At which biaxial strain in the (001) plane does the in-plane stress of Ag3Sn (Pmmn) reach -2.6 GPa, within 0.2 GPa? Calculations with PBEsol in the unnamed code should answer this. The available settings are -2, -1, +1 and +2 %, and no others.

A first run at +2 % comes out at 2.2 GPa. So far the result is too high. We know that more stretching needs more tensile stress. That points to -1 %, which gives -1.3 GPa. The last two runs, joined by a straight line, point to about -2.1 %. So the next run is at -2 %, the nearest setting available, and it gives -2.5 GPa. Good enough. The search is finished.